**Finding the share of N replaced by S that gives SiGeN2O (P2_1) the wanted gap between filled and empty levels**

I want to know at what share of N replaced by S the gap between filled and empty levels of SiGeN2O (P2_1) comes to 0.103 eV, within 0.040 eV, and I determine this from LDA calculations run in VASP 6.6.1. Before these calculations, all structures had been relaxed with PBEsol. Runs are available only at 0, 8.33, 12.5 and 25 %.

Starting point: 25 %, with a result of 0.000 eV.

I began at one end of the available settings. The value was too low, so the only settings left to try were on one side, and I continued with 12.5 %. It gave 0.102 eV.

The result is within tolerance of the target, so no further runs are needed. Total: two runs.